Our goal is a volume per atom of 15.17 Å³ for Si3GeO8 (C2), within 0.06 Å³, and the setting we can change is the biaxial strain in the (001) plane. We find it by running rigid-ion Morse calculations in LAMMPS 22 Jul 2025. The settings available to us are limited to -1.6, -0.8, 0, +0.8 and +1.6 %, so the search has to stay within these values.

As a starting point we choose 0 %, and the calculation gives 14.49 Å³. At this point the result is too low. Here a basic fact helps us: stretching a crystal usually gives it more volume. Following it, we choose +0.8 % for the next run and obtain 14.82 Å³. If we draw a straight line through the last two results, it meets the target at roughly +1.65 %. We take the closest available setting, +1.6 %, and get 15.18 Å³. We have reached 15.17 Å³ within the tolerance, and the search ends here.